**A crystal with a target longitudinal speed of sound among crystals of space group Pmm2**

To find which of 9 crystals of space group Pmm2 reaches a longitudinal speed of sound of 5.8 km/s (within 0.1 km/s), I ran PET-OMat-S in UPET on one candidate after another.

I started from the mean atomic mass, which is known for all candidates:

| candidate | mean atomic mass (u) |
|---|---|
| CuAg2Sn | 99.50 |
| Mn2Ni3Pd2Pt | 86.73 |
| In4SbP2N | 82.12 |
| Nb3MoN4 | 53.84 |
| InTlAsP | 106.27 |
| MgMnTeSe | 71.45 |
| Co2NiMo | 68.13 |
| AlTlAsP | 84.31 |
| GaTlAsP | 95.00 |

Earlier results for crystals of space group Pmm2 suggest that the longitudinal speed of sound is mostly lower when the mean atomic mass is higher. That guided my choice.

1. I began with AlTlAsP. Its longitudinal speed of sound comes out at 4.2 km/s.
2. The value is too low, so Co2NiMo is tried next for its lower mean atomic mass of 68.13 u. It gives 5.8 km/s.

This is the one, and the search ends here.